Crystals of two elements screened by electronic permittivity

Task: among 13 crystals of two elements, find one whose electronic permittivity is 1.911, within 0.100. The electronic permittivity comes from LDA calculations in Quantum ESPRESSO 7.5, done one at a time.

For each candidate, the band gap is already known from previous calculations. The table lists these values.

| candidate | structure | band gap (eV) |
|---|---|---|
| BeO | P4_2/mnm | 7.5 |
| SrO | rock salt | 3.1 |
| ZrO2 | P4_2/nmc | 4.0 |
| ZnS | zinc blende | 2.1 |
| KCl | CsCl type | 5.2 |
| LiCl | CsCl type | 4.5 |
| LiF | wurtzite | 7.9 |
| Ta2O5 | Cmmm | 2.1 |
| CaO | rock salt | 3.5 |
| MoSe2 | P6_3/mmc | 0.7 |
| MgC2 | rutile | 2.3 |
| MgO | rock salt | 5.0 |
| BaO | rock salt | 1.8 |

In crystals of two elements, as earlier results show, the electronic permittivity mostly falls as the band gap rises: a larger band gap goes with a lower electronic permittivity. This guides the search. The first calculation, for CaO, gives 3.876. Since the value is too high, MgO is chosen next for its larger band gap, 5.0 eV. It gives 3.189. A linear estimate through the last two points gives a band gap of about 7.8 eV. The nearest candidate still untried is LiF, at 7.9 eV, and it gives 1.937. This is the crystal the search was aiming for.